We looked for the biaxial strain in the (001) plane at which K6TaNbO16 (C2) has a density of 3.44 g/cm³, to within 0.01 g/cm³, using MACE-MPA-0+D3(BJ) in MACE 0.3.16. The possible settings were -3, -2, -1 and 0 %, and runs were restricted to these.

We started at 0 %, which gave 3.37 g/cm³. Because stretching a crystal usually lowers its density and the last result was too low, the next setting followed directly: -1 %. Its run gave 3.40 g/cm³.

Drawing a straight line through the last two results put the target near -2.3 %. The closest setting we could use was -2 %. It gave 3.43 g/cm³. This was close enough to 3.44 g/cm³, which ended the search after three runs.